## The band gap of PbSe (single layer) as a function of biaxial strain in its plane

Calculations with HSEsol in VASP are used to answer one question: at which biaxial strain in its plane does PbSe (single layer) reach a band gap of 1.687 eV, within 0.010 eV? These results rest on structures relaxed with PBE, which is another method than the one used here. The available settings are limited to -1.2, 0, +1.2 and +2.4 %. Other settings cannot be computed.

The search begins at +1.2 %, and this run gives 1.832 eV.

Too high. Since one run gives no direction, the next run is at +2.4 %, and it yields 1.893 eV.

A linear estimate from the last two runs puts the target at about -1.7 %. The closest setting we can use is -1.2 %, and it gives 1.687 eV.

That value is near enough to the target, so we stop after three runs.